Calculations with PET-OMat-S in UPET were used to find the share of Zn replaced by Cu at which ZnS (zinc blende) attains a lattice parameter a of 5.42 Å, within 0.01 Å. Results can be obtained at 0, 6.25, 12.5 and 25 %, and at no other settings.

Initially, a value of 5.39 Å was obtained at 25 %. With the first run placed at the end of the range and its value found to be too low, the settings on one side were excluded. The calculation at 12.5 % followed and gave 5.42 Å. The target of 5.42 Å was thus met within the tolerance, and no further runs were made.